### How the biaxial strain in the (010) plane is chosen to give Sc4AlInFe2 (Pmmm) a wanted density

A value of the biaxial strain in the (010) plane is looked for at which the density of Sc4AlInFe2 (Pmmm) lies within 0.02 g/cm³ of 4.97 g/cm³. The calculations are done in VASP 6.6.1 with PBE. For this question, the settings at which runs can be carried out are -2.4, -1.2, 0, +1.2 and +2.4 %, and no others.

The first run is made at -1.2 %, and a value of 5.04 g/cm³ is obtained.
So far the result is too high. It is known that stretching a crystal usually lowers its density. Accordingly, 0 % is tried next, and 4.96 g/cm³ is obtained.
The required accuracy has been reached, and the search is finished with two runs.